Finding the right share of Ti replaced by Sn for a target lattice parameter b of HfTi3O8 (Immm)

We want to find the share of Ti replaced by Sn at which HfTi3O8 (Immm) has a lattice parameter b of 6.661 Å, to within 0.010 Å. The calculations use PBEsol in GPAW. In this set of calculations, runs are possible at 0, 33.3, 66.7 and 100 % and nowhere in between.

Our first calculation is at 33.3 %, and it gives 6.635 Å. That is too low, and one run cannot tell us which way to go, so we try 100 % next. It gives 6.756 Å. Between 33.3 % and 100 % lies the answer, so we go to 66.7 % next. The result is 6.689 Å. So the search ends without a match. Between 33.3 % and 66.7 % the result crosses 6.661 Å, yet both results miss the tolerance. We report 33.3 %, which gives 6.635 Å, as the closest. A linear estimate puts the target at about 49 %.